# Lattice parameter c of Zn2CrTe3 (Imm2) as a function of pressure

The pressure at which the lattice parameter c of Zn2CrTe3 (Imm2) equals 6.1639 Å, to within 0.0100 Å, is found by calculations in SevenNet with SevenNet-0. Only the following settings are available for calculation: 0, 1.5, 3 and 6 GPa.

A first calculation at 0 GPa returns 6.2001 Å.

The last result is too high, and pressure usually shortens the lattice parameters. Accordingly, 1.5 GPa is tried next. It yields 6.1321 Å. Result: no setting is within the tolerance. The target 6.1639 Å is bracketed by the neighbours 0 GPa and 1.5 GPa, but both miss it. Closest: 1.5 GPa, with 6.1321 Å. Linear estimate for the target: about 0.8 GPa.